### Search over strain along [010] under uniaxial stress for a target minimum direct gap in Si3SnO8 (C2/m)

The aim here is to find the strain along [010] under uniaxial stress at which the minimum direct gap of Si3SnO8 (C2/m) reaches 3.53 eV within 0.02 eV, using PBEsol calculations in VASP. Runs are available at -3, -2, -1 and 0 % and at no other settings, which means the setting in question can only be one of these.

A first calculation at 0 % yields 3.32 eV.

The first run sat at one end of the available settings, and its value came out too low. That left settings on one side only, so the search moved to −2 %, which gave 3.53 eV. This lies within the tolerance, so the search ends here after two runs.